The question is at which strain along [010] under uniaxial stress the band gap of KSn3P3 (Pnma) reaches 1.188 eV, within 0.010 eV. I answer it with PBE calculations in VASP 6.6.1. The protocol allows runs at -3.6, -2.4, -1.2 and 0 % and at no other settings.

My first calculation is at 0 %, with a result of 1.075 eV. −2.4 % is my second choice: the first run sat at one end of the available settings and returned a value that was too low, so the remaining options all lie on one side. The run with −2.4 % gives 1.257 eV. The linear estimate from the last two runs is about −1.5 %. The closest setting is −1.2 %. It gives 1.185 eV. With this the target is met, and I close the search after three runs.